The task is to find the share of Si replaced by Ge at which W2MoSi6 (C222) has a volume per atom of 14.39 Å³, within 0.08 Å³, using LDA in VASP 6.6.1. Calculations are available only at the following settings: 0, 16.7, 50, 83.3 and 100 %.

The run at 100 % comes first and gives 14.66 Å³. A value that is too high at an extreme setting leaves one direction open. The search moves to 83.3 %, which gives 14.42 Å³. With this value inside the tolerance, the search is complete after two runs.